Search among crystals of space group P-3m1 for a chosen density

Among 9 crystals of space group P-3m1, which has a density of 3.015 g/cm³, within 0.080 g/cm³? To find out, we calculated the density of one candidate at a time with rVV10 in the unnamed code.

The following table gives the known mean atomic mass of each candidate.

```
candidate    mean atomic mass (u)
ZrNb3S8                      52.2
ScBP2                        29.4
Ga2GeBi2S7                   71.2
V2Pd3S8                      52.1
WSn2S6                       68.2
AlGaBN3                      24.9
ZrMo2Sn2S10                  56.1
TiSe2                        68.6
WMoS4                        68.0
```

The choice is guided by earlier results for crystals of space group P-3m1: those with a higher mean atomic mass mostly also have a higher density.

1. Starting with TiSe2, we obtain a density of 5.078 g/cm³.
2. The value lies above the target. A crystal with a lower mean atomic mass is therefore next: ScBP2, whose mean atomic mass is 29.4 u. It gives 3.161 g/cm³.
3. A straight line through the last two results puts the target at a mean atomic mass of about 26.4 u. Of the candidates left, AlGaBN3 comes nearest (24.9 u), and it gives 2.974 g/cm³.

With this result, the crystal is identified after three runs.